For NbN (WC type), the thickness of a film with (11-20) faces was sought at which the density of states near the Fermi level equals 0.558 states/eV per atom to within 0.002 states/eV per atom, using VASP with rVV10. These calculations start from structures relaxed with a different method, PBEsol. Calculations are available only at 4.4, 5.9, 7.4 and 8.8 Å.

Starting at 8.8 Å gave 0.553 states/eV per atom. The first run was made at the extreme end of the available settings, and its result was too low. Only settings on one side therefore remain, and 7.4 Å was taken next. It gave 0.558 states/eV per atom. The required value of 0.558 states/eV per atom is reproduced within the tolerance. No further settings were tried.